AlAs (zinc blende): share of Al replaced by B required for a target longitudinal speed of sound

At what share of Al replaced by B does the longitudinal speed of sound of AlAs (zinc blende) come to 5.6 km/s, within 0.1 km/s? This is settled by calculations with PET-OMAD-S in UPET. No settings other than 0, 25, 50, 75 and 100 % were accessible to the calculations.

The search starts at 50 %, which gives 6.1 km/s.

The value is too high, but one run cannot show the direction. A second run at 0 % gives 5.6 km/s. This falls within the tolerance, which concludes the search.